### Screening sheets that contain aluminium for a given in-plane Young's modulus

The goal is a crystal with an in-plane Young's modulus of 63.40 N/m. A deviation of up to 5.00 N/m is accepted. There are 10 sheets that contain aluminium to choose from. We calculate them one by one with PET-OMAD-S in UPET 0.3.1.

The following table lists the mean nearest-neighbour distance of the candidates. All values come from earlier calculations.

```
candidate,mean nearest-neighbour distance (Å)
AlN,1.8014
Al2TeSe,2.5486
Al2SeS,2.3833
LiAlCl4,2.3332
LiAlBr4,2.5116
Al3P2N,1.9603
LiAlI4,2.7571
Al3BN4,1.6206
AlB3N4,1.4958
AlBN2,1.5353
```

Among sheets that contain aluminium, earlier results link a larger mean nearest-neighbour distance to a lower in-plane Young's modulus in most cases. This guides the search.

We start with AlBN2. The calculated in-plane Young's modulus is 143.74 N/m. Too high. The next candidate should have a larger mean nearest-neighbour distance. LiAlCl4, at 2.3332 Å, gives 30.32 N/m. A linear estimate from the last two results points to a mean nearest-neighbour distance near 2.1005 Å. The closest remaining candidate is Al3P2N (1.9603 Å). Its result is 66.00 N/m. This is the crystal that was looked for. The search took three runs.